Choosing the biaxial strain in the (001) plane that gives Ni3Cu3Sn2 (Amm2) its target density

Task: determine the biaxial strain in the (001) plane for which the density of Ni3Cu3Sn2 (Amm2) equals 9.50 g/cm³ to within 0.01 g/cm³, using PET-OMat-S calculations in UPET. We may carry out runs at -4.5, -3, -1.5 and 0 % and at no intermediate or additional settings.

Run 1 at −3 %: 9.43 g/cm³. The value so far is too low. Since stretching a crystal usually lowers its density, the next setting to try is −4.5 %, which gives 9.49 g/cm³. That is close enough to the target, so we stop here.